# Screening crystals of space group Cc for a particular minimum direct gap

Among 15 crystals of space group Cc, the search is for a crystal with a minimum direct gap of 1.6 eV, allowing 0.1 eV. Each candidate's minimum direct gap is computed in turn with PBEsol in VASP. Each candidate's mean nearest-neighbour distance is known from earlier work of this kind and is shown in the following table.

```
candidate   mean nearest-neighbour distance (Å)
ZrSiN2O                                    1.73
MgZn2O3                                    1.97
HfSi2N4                                    1.76
Cd4SiS6                                    2.34
BaPCl                                      2.54
Sr2SeSO2                                   2.02
AlGa2N3                                    1.91
BiSbSe3                                    2.72
InAuS3                                     2.39
SiGeP2O                                    1.93
HfSiN2O                                    1.73
ZrSi3Ge2N8                                 1.77
BaSeS                                      2.58
TiSiN2O                                    1.71
BiSbS3                                     2.56
```

Earlier results for crystals of space group Cc show that those with a larger mean nearest-neighbour distance mostly have a smaller minimum direct gap, and this guides the choice among the candidates.

For HfSiN2O, the first crystal examined, the result is 3.8 eV.

Since the value is too high, the next candidate should have a larger mean nearest-neighbour distance. BaPCl, with 2.54 Å, gives 0.7 eV.

The target should lie near a mean nearest-neighbour distance of 2.30 Å, by a straight line through the last two results. Cd4SiS6 has 2.34 Å, the nearest value left. The calculation gives 1.4 eV.

The last result lies below the target, which points to a crystal with a smaller mean nearest-neighbour distance. Sr2SeSO2, at 2.02 Å, produces 1.1 eV.

Despite its mean nearest-neighbour distance, Sr2SeSO2 leaves the value further from the target than before. The guide is imperfect, and the search goes on from here. Since the value is too low, the next candidate should have a smaller mean nearest-neighbour distance. AlGa2N3, with 1.91 Å, gives 2.5 eV.

A linear estimate from the last two results gives a mean nearest-neighbour distance of about 1.98 Å. MgZn2O3 is nearest among those left. Its mean nearest-neighbour distance is 1.97 Å, and it gives 1.5 eV.

That matches the target of 1.6 eV, so this crystal is the one being looked for.